Locating a prescribed minimum direct gap within crystals that contain gallium

We seek, among 14 crystals that contain gallium, a crystal whose minimum direct gap is 1.13 eV, to within 0.10 eV. Candidates are calculated one after another with PBE in CP2K. A separate relaxation with PBEsol supplied the crystal structures.

The candidates and their known mean atomic masses appear in the table.

```
candidate	structure	mean atomic mass (u)
GaBiO3	R3c	65.34
Ga3P2N	Cc	47.52
Sc2AlGaO6	Cm	28.26
Ga3In2N5	R-3m	50.88
TaGaC2	P6_3mc	68.67
TaGaPb2N4	P4mm	90.14
GaCuO2	P6_3/mmc	41.32
Sc2GaIn2N5	R3m	45.93
YGa3N4	Amm2	44.26
AlGaInP3	P3m1	50.74
Ga3InO6	R3	42.00
NbGaC2	P6_3mc	46.66
Ga3AlAs4	Cm	66.98
Al4GaInP6	P3m1	39.86
```

Among crystals that contain gallium, a higher mean atomic mass has in earlier results mostly gone together with a smaller minimum direct gap. The search draws on this tendency.

Starting with Ga3In2N5, we obtain 0.79 eV.

Too low a result points to a crystal with a lower mean atomic mass. The choice is Sc2GaIn2N5, with 45.93 u. It yields 1.47 eV.

Through the two latest results we draw a straight line, which meets the target near a mean atomic mass of 48.41 u. We take Ga3P2N, with 47.52 u, and obtain 1.09 eV.

With this result the target is met within the tolerance. This crystal is the answer, and the search took three runs.